## Which of the crystals of four elements has the minimum direct gap we are after?

Using r2SCAN in the unnamed code, we look for a crystal with a minimum direct gap of 3.650 eV, within 0.100 eV, among 11 crystals of four elements. The candidates are calculated one by one.

Earlier calculations give the mean nearest-neighbour distance of each candidate, listed in the table below.

```
candidate,mean nearest-neighbour distance (Å)
ScIn2Cu3O6 (C2/m),1.910
Ca2GaAgTe4 (I-42m),2.773
NaLiI6O16 (P-4),1.871
Zn4TeSe2S (P3m1),2.436
Ca2SiGeO6 (Fm-3m),1.950
Zr2HfTiO8 (Amm2),2.000
ZnHgSeS (P3m1),2.460
AlGa2In2As5 (I-4m2),2.502
Ba2SrTi3O9 (P4/mmm),2.136
BaCaTi2O6 (I-42m),2.100
Ba2InSbO6 (P4/mmm),2.184
```

We pick candidates with one trend in mind. In earlier results for crystals of four elements, a larger mean nearest-neighbour distance mostly came with a smaller minimum direct gap.

We start with BaCaTi2O6. Its minimum direct gap is 2.381 eV.

Too low. Next is NaLiI6O16, whose mean nearest-neighbour distance is smaller, at 1.871 Å. Its result is 3.677 eV.

That meets the target of 3.650 eV within the tolerance, so this is the crystal we wanted.